I searched for the pressure that gives Hf2WMoN4 (C2/m) a lattice parameter c of 5.0440 Å, accepting a deviation of 0.0020 Å. All runs used PET-OMAD-S with UPET 0.3.1. Calculations can only be run at the following settings: 0, 1.5, 3 and 4.5 GPa.

At 0 GPa, the calculation gives 5.0744 Å. Because pressure usually shortens the lattice parameters, and the current value is too high, the appropriate next step is 1.5 GPa. The run there gives 5.0638 Å.

A straight line through the last two runs reaches the target at about 4.3 GPa. The nearest available setting is 4.5 GPa, which gave 5.0433 Å. That is close enough to the target of 5.0440 Å, and the search concludes after three runs.